We want the effective hole mass of TaTlCu2S4 (Ama2) to come to 1.104 mₑ, within 0.008 mₑ, and ask which biaxial strain in the (001) plane achieves this. The answer comes from PBEsol calculations in SIESTA. We can carry out runs at -2.4, -1.2, 0, +1.2 and +2.4 % and at no other settings.

Starting at +1.2 %, we find 1.075 mₑ. This is too low, and a single run does not tell us which way to go. A second run at -1.2 % gives 0.972 mₑ.

By a straight-line estimate from the two latest runs, we need about +1.9 %. The closest setting is +2.4 %, which gives 1.108 mₑ. That is close enough to the target of 1.104 mₑ, so we stop.